The task was to find, by calculation with GLLB-SC in GPAW, the biaxial strain in the (001) plane at which GaIn3P4 (Amm2) has a minimum direct gap of 1.165 eV within 0.010 eV. These values were computed on structures that had already been relaxed with r2SCAN. I should say that runs are possible at 0, +0.75, +1.5 and +2.25 % and at nothing in between.

The first run was at 0 %, with a result of 1.299 eV. The first run was at one end of the available settings, and its result came out too high. That leaves only the settings on one side, so the next run used +0.75 %, which gives 1.274 eV. The result moved towards the target but didn't reach it, so I went on to +1.5 %, which gave 1.164 eV. This result is close enough to 1.165 eV, so no further runs are needed. The search took three runs in total. Between the runs, an interpolation puts exactly 1.165 eV at about +1.493 %.